Searching among crystals of space group P4/nmm for a target volume per atom

Which of 12 crystals of space group P4/nmm has a volume per atom of 20.6 Å³, within 0.8 Å³? To answer this, candidates are calculated one after another with PBE in VASP.

The following table gives the known mean atomic mass of each candidate.

```
candidate  mean atomic mass (u)
NaOs                      106.6
HfF2                       72.2
LiAgN                      42.9
SrPrI                     118.5
W2Se                      148.9
Nb5N                       79.8
InBi                      161.9
ReBr2                     115.3
CO2                        14.7
La2O                       97.9
Ag2Pb                     141.0
WC                         97.9
```

The choice was guided by earlier results for crystals of space group P4/nmm, among which those with a higher mean atomic mass mostly also have a larger volume per atom.

Starting with Ag2Pb, the calculated volume per atom is 22.7 Å³. Too high, so a crystal with a lower mean atomic mass is tried: SrPrI, at 118.5 u, which gives 48.9 Å³. SrPrI moves the result away from the target instead of closer, so other factors besides the mean atomic mass matter. The search goes on. Since the value is too high, the next candidate is CO2, with a lower mean atomic mass of 14.7 u. Its result is 11.2 Å³. From a straight line through the last two results, the target should lie at a mean atomic mass of about 40.6 u. LiAgN, at 42.9 u, is the nearest of those left and gives 11.9 Å³. The value lies below the target. The next candidate, HfF2, has a higher mean atomic mass of 72.2 u and gives 11.6 Å³. The result of HfF2 goes against the rule of thumb and lies further from the target, so the mean atomic mass does not explain everything. The search continues. Since the value is too low, the next candidate is NaOs, with a higher mean atomic mass of 106.6 u. Its result is 21.0 Å³. This is within the tolerance, and the search ended after six runs with this crystal.